The aim was to find, among 11 crystals that contain lead, one whose mean nearest-neighbour distance is 1.47 Å to within 0.05 Å. I used PBEsol in VASP 6.6.1 and calculated one candidate at a time.

The mean atomic mass of each candidate is already known and is listed below.

| candidate | mean atomic mass (u) |
|---|---|
| Rb2SnPbI6 (P4/mmm) | 126 |
| K2CdPbCl6 (P4/mmm) | 61 |
| CuPb2H4Cl2O4 (P4mm) | 47 |
| ScVPb2O6 (P4/mmm) | 61 |
| CaHfSnPbO6 (Pmm2) | 64 |
| Cs2SnPbI6 (P4/m) | 135 |
| K3Pb (Cu3Au type) | 81 |
| CuPb2H6 (I4/mmm) | 54 |
| Zn4PbS5 (I4/mmm) | 63 |
| LiInPb2O6 (Pmm2) | 63 |
| CsPbCl3 (Pnma) | 89 |

I relied on a trend seen in earlier results for crystals that contain lead: where the mean atomic mass is higher, the mean nearest-neighbour distance is mostly larger as well.

My first calculation was for ScVPb2O6. The result is 2.08 Å. The result lies above the target, so the next candidate was CuPb2H4Cl2O4, with a lower mean atomic mass of 47 u. Its result is 1.50 Å. This is the crystal sought, with a value that matches 1.47 Å within the tolerance.